This search asks which biaxial strain in the (001) plane gives CaSiO3 (cubic perovskite) a band gap of 5.858 eV, with a tolerance of 0.010 eV. The answer comes from a series of calculations with r2SCANh in VASP 6.6.1. Only -2.25, -1.5, -0.75 and 0 % are available as settings for the runs, and any answer must be chosen from among them.

To get started, we calculate at -1.5 % and obtain 6.065 eV. So far the result is too high. With only one point we do not know which way the setting should move, so a second run at -0.75 % follows, giving 5.965 eV. The last two runs define a straight line that crosses the target at around +0.05 %. At 0 %, the closest setting to that, the result is 5.864 eV. This is close enough to 5.858 eV to count as a match, so no further runs are needed. In total we made three runs.